**Target minimum direct gap among crystals that contain silicon**

The search covers 11 crystals that contain silicon, with a target minimum direct gap of 3.4 eV and a tolerance of 0.2 eV. The minimum direct gap of one candidate at a time is calculated with HSE06@PBE in GPAW 26.7.0. All structures were relaxed with LDA before these calculations.

The mean atomic mass of each candidate is already known and is listed below.

```
candidate           mean atomic mass (u)
SiPbF6 (R-3)                       43.66
RuSi (P2_13)                       64.58
CaMgSi2O6 (C2/c)                   21.65
SiSnCO6 (P2)                       28.31
In2Si2O7 (C2/m)                    36.16
Y2Si3O9 (P6_3/mcm)                 29.00
Ga2Cd3SiO8 (Cm)                    45.20
Si5GeC6 (P3m1)                     23.76
Zr2SiGeO8 (C2/m)                   34.26
SiGeO4 (Cmmm)                      27.45
Si2CO6 (C2)                        18.24
```

Earlier results for crystals that contain silicon show that a higher mean atomic mass mostly comes with a smaller minimum direct gap. This trend guides the choice of candidates.

The first candidate is Si5GeC6, with a calculated minimum direct gap of 4.1 eV.

Too high. Moving to a higher mean atomic mass, the next candidate is SiGeO4 (27.45 u), with a result of 5.4 eV.

The result of SiGeO4 did not follow the working rule and moved away from the target. Other factors besides the mean atomic mass are involved, and further candidates are calculated. With the result too high, the search turns to a higher mean atomic mass. Zr2SiGeO8, with 34.26 u, gives 3.3 eV.

This crystal therefore meets the criterion, and the search stops after three runs.